Aim: find the biaxial strain in the (001) plane at which YN (rock salt) has a density of 6.06 g/cm³, within 0.02 g/cm³, using PBEsol in GPAW. Runs are possible only at -1.6, -0.8, 0, +0.8 and +1.6 %.

The first run, at 0 %, gives 6.00 g/cm³. Stretching a crystal usually lowers its density. With the current value too low, the next setting is −0.8 %, which yields 6.07 g/cm³. This is within tolerance of the target, so the search ends.